Finding the share of Cu replaced by Ag that gives ScHfCu2 (P4/mmm) a chosen lattice parameter c

For ScHfCu2 (P4/mmm), we search for the share of Cu replaced by Ag that brings the lattice parameter c to 6.46 Å, accepting any result within 0.03 Å. All runs use PBEsol in VASP. Runs are available at 0, 25, 75 and 100 % and at no other settings.

At 100 %, the starting point, the calculation yields 7.06 Å.

With the first run at a limit of the range and its value too high, the remaining choices all lie on one side. The run at 75 % yields 6.98 Å.

The change was in the right direction but too small. Going further, to 25 %, gives 6.58 Å.

From the last two results, a linear estimate places the target at roughly 10 %. The run at 0 %, the nearest available setting, yields 6.45 Å.

With this result inside the tolerance, we stop after four runs.